The question was at which share of Mo replaced by Ta the lattice parameter a of WMo (Ama2) comes to 5.1613 Å, within 0.0050 Å. I answered it by calculations with PET-OMat-S in UPET. Runs are possible only at the following settings: 0, 25, 50, 75 and 100 %.

The calculation at 100 %, the first of the series, gave 5.1888 Å.

With the extreme setting of the first run giving too high a result, every remaining candidate lay on a single side of it. Of these, 75 % was tried next, and the calculation returned 5.1727 Å.

A linear estimate from the last two runs places the target at about 57 %. I ran the nearest available setting, 50 %, and obtained 5.1456 Å.

The target of 5.1613 Å falls between the results for the neighbouring settings 50 % and 75 %. Since neither result is within the tolerance, no setting qualifies. The best available is 75 %, with 5.1727 Å, and a linear estimate between the two results gives about 64 %.